At which biaxial strain in the (001) plane does the in-plane stress of Pb6Te3SeS2 (Pmmm) come to −1.2 GPa, within 0.1 GPa? We determine this with PET-OMat-S in UPET. The available settings are -1.5, -0.75, +0.75 and +1.5 %, and no others.

We start at −0.75 % and obtain −0.6 GPa. The current result is too high. It is known that more stretching needs more tensile stress. The search accordingly steps to −1.5 %, where the value becomes −1.2 GPa. The value falls within the tolerance, and the search concludes here.